Which of these 11 crystals that contain carbon has a density of 5.7 g/cm³, within 0.3 g/cm³? I calculated the density one candidate at a time with MACE-MPA-0 in MACE 0.3.16.

The candidates, with their mean atomic mass, which is known already:

\begin{tabular}{lrr}
\hline
candidate & structure & mean atomic mass (u) \\
\hline
Hf2AlC & P6\_3/mmc & 98.99 \\
HfNb2CN2 & P3m1 & 67.39 \\
Si3GeSnC3 & R3m & 38.95 \\
Na6CO & P-6m2 & 20.74 \\
Nb2Mo2CN3 & P3m1 & 53.97 \\
NbVC & P4/nmm & 51.95 \\
Sc5MnAl2C2 & I4/mmm & 35.77 \\
TiTaSiC & P4/mmm & 67.23 \\
Zr4P4C & I4/mmm & 55.64 \\
Ti2TaCrC4 & Cmmm & 47.09 \\
Zr6CN5 & Cmmm & 52.45 \\
\hline
\end{tabular}

Guide for the choice: in earlier results for crystals that contain carbon, those with a higher mean atomic mass mostly also have a higher density.

TiTaSiC goes first and comes out at 8.2 g/cm³.

Too high. Going to a lower mean atomic mass, I picked Ti2TaCrC4 (47.09 u), which gives 7.9 g/cm³.

That's too high, so next is a crystal with a lower mean atomic mass: Sc5MnAl2C2, at 35.77 u. It gives 3.5 g/cm³.

The last two results, joined by a straight line, point to a mean atomic mass of about 41.43 u. Among the candidates left, Si3GeSnC3 is nearest, with 38.95 u, and gives 4.5 g/cm³.

Nothing found after four runs. The goal was 5.7 g/cm³, and the results point to a mean atomic mass somewhere between 38.95 u and 47.09 u. No candidate left to try sits in that range. The nearest value came from Si3GeSnC3, with 4.5 g/cm³.